# Band gap of CdI2 (single layer) as a function of biaxial strain in its plane: locating a target value

Using ABINIT 10.8.3 with PBEsol, a series of runs is made to locate the biaxial strain in its plane at which the band gap of CdI2 (single layer) matches 2.532 eV to within 0.004 eV. It should be borne in mind that the workflow permits runs at 0, +0.75, +1.5 and +2.25 % alone.

Starting at 0 % yields 2.442 eV.

The first run was made at one end of the range of settings, and its value came out too low. Only settings on one side of it therefore remain, so +1.5 % was run next, giving 2.505 eV.

The last two points, joined by a straight line, meet the target at around +2.14 %. Taking the nearest available setting, +2.25 %, the result is 2.531 eV.

The result is within tolerance, which concludes the search.